## Screening crystals that contain iron for a required mean nearest-neighbour distance

We look among 12 crystals that contain iron for one with a mean nearest-neighbour distance of 2.59 Å, to within 0.03 Å. Each candidate is calculated separately with PBE in VASP 6.6.1. The table below gives the known mean atomic mass of each candidate.

```
candidate,mean atomic mass (u)
La2Al8Fe (P4/mmm),49.96
La2ScFeO6 (P4/mmm),47.46
Fe3Si (Cu3Au type),48.91
Cs3FeF6 (Fm-3m),56.86
KFeSe2 (C2/c),63.22
ZnFe6HgC2 (Fm-3m),62.51
Fe4Ni3 (R-3m),57.07
Fe4C (Pm-3m),47.08
MnFeAs2O6 (Cm),35.66
Mn2CdFe4Sn (R-3m),70.55
FeNi2Si (Heusler),50.33
FeNiN (P4/mmm),42.85
```

We rely on a trend seen earlier for crystals that contain iron: where the mean atomic mass is higher, the mean nearest-neighbour distance is mostly larger as well. This helps decide which candidate comes next.

Starting with MnFeAs2O6, we obtain 1.86 Å.

The result falls short, so we pick Fe4Ni3, with a higher mean atomic mass of 57.07 u. Its result is 2.51 Å.

A straight line through the last two results suggests a mean atomic mass near 59.71 u. ZnFe6HgC2, at 62.51 u, is the nearest remaining candidate and yields 2.07 Å.

ZnFe6HgC2 did not follow the rule of thumb and moved the result away from the target. We continue, keeping in mind that mean atomic mass is not the whole story. To bring the value up toward the target, we try a higher mean atomic mass. Mn2CdFe4Sn, at 70.55 u, gives 2.61 Å.

This crystal falls within the tolerance of the target, so the search ends with it.